# Biaxial strain in its plane and the maximum zone-centre phonon frequency without LO shift of InTe (single layer)

Calculations with PBE in Quantum ESPRESSO are used to determine the biaxial strain in its plane at which InTe (single layer) has a maximum zone-centre phonon frequency without LO shift of 192.2 cm⁻¹, within 0.5 cm⁻¹. Calculations are available only at -2, -1, 0, +1 and +2 %, so the question can be answered only for these settings.

Starting at 0 %, the calculation returns 195.1 cm⁻¹. A second run at -1 % serves to find the direction, as the first value is too high. This run yields 197.6 cm⁻¹.

A linear estimate based on the last two results gives about +1.2 %. At +1 %, the nearest available setting, the value is 192.1 cm⁻¹. This lies within the tolerance, and the search ends.